Tuning the mean nearest-neighbour distance of NiPd (WC type) by biaxial strain in the (10-10) plane

At which biaxial strain in the (10-10) plane does the mean nearest-neighbour distance of NiPd (WC type) come to 2.6473 Å, to within 0.0030 Å? Calculations with PBE in VASP 6.6.1 are used to find out. Permitted settings for the runs: -1.5, -0.75, 0, +0.75 and +1.5 %.

A first calculation at 0 % yields 2.6277 Å. Given that the present value is too low and that stretching a crystal usually moves its atoms apart, the appropriate next setting is +0.75 %. It gives 2.6382 Å.

A straight line through the last two points meets the target at about +1.40 %, so the next run is at +1.5 %, the nearest available setting. It gives 2.6490 Å. This is within the tolerance, and the search ends.